The aim is to find the biaxial strain in the (0001) plane at which NaTaN2 (R-3m) has a volume per atom of 12.667 Å³, within 0.040 Å³. Each run is a PBEsol calculation in Quantum ESPRESSO. The available settings are 0, +1.5, +3 and +4.5 %, and no others can be run.

At 0 %, the first value is 11.816 Å³. The current result is too low, and stretching a crystal usually gives it more volume. The search therefore continues with +3 %, which gives 12.389 Å³. A straight line through the last two points crosses the target at about +4.5 %. Of the available settings, +4.5 % is nearest. It gives 12.676 Å³. That meets the target within the tolerance, so the search finishes with three runs.